Search over thickness of a film with (10-10) faces for a target electron affinity in LiI (wurtzite)

We search for the thickness of a film with (10-10) faces at which the electron affinity of LiI (wurtzite) reaches 1.953 eV within 0.010 eV, using HSE06 calculations in VASP. We relax all crystal structures with PBE before these calculations. The available settings are limited to 4, 7.9, 11.9 and 15.8 Å.

The first run, at 11.9 Å, gives 1.926 eV. The value falls short of the target. To find the direction, we run a second calculation at 15.8 Å, which gives 1.953 eV. This satisfies the tolerance, and the search concludes.